Among 8 crystals with the cubic Laves structure, the question is which has a transverse speed of sound of 3.148 km/s, within 0.070 km/s. To answer it, candidates are calculated in turn with PBE in CP2K 2026.2. The following table gives the known mean atomic mass of every candidate.

```
candidate,mean atomic mass (u)
BaAl2,63.8
CaPt2,143.4
V2W,95.2
ScAl2,33.0
TaV2,94.3
CaPd2,84.3
HfAl2,77.5
YAl2,47.6
```

To choose among the candidates, we use what earlier results for crystals with the cubic Laves structure show: a higher mean atomic mass mostly comes with a lower transverse speed of sound. The first candidate is HfAl2, with a transverse speed of sound of 3.518 km/s. The value is too high. A higher mean atomic mass should help, so TaV2 (94.3 u) is next. Its result is 2.054 km/s. A linear estimate through the last two results gives a mean atomic mass of about 81.7 u. Next is CaPd2, with 84.3 u, the closest among the remaining candidates. The result is 2.282 km/s. After three runs, the search ends without a match. The results so far and the rule that guided the search place the wanted crystal at a mean atomic mass between 77.5 u and 84.3 u, yet none of the untried candidates falls in that range. The closest result was that of HfAl2, at 3.518 km/s.